MnNiTe2 (P-3m1): which thickness of a film with (10-10) faces gives a density of states near the Fermi level of 0.547 states/eV per atom, to within 0.007 states/eV per atom? Calculations with PBE in GPAW should answer this. The available settings are 3.5, 7, 10.5 and 14.1 Å. No runs are possible between or beyond them.

At 10.5 Å the result is 0.567 states/eV per atom. That is above the target. With only one point the direction is unclear, so a second run at 3.5 Å, giving 0.690 states/eV per atom. The value moved the wrong way. Switched to the opposite side, 14.1 Å, which gives 0.547 states/eV per atom. That meets the target of 0.547 states/eV per atom within tolerance. No further runs needed.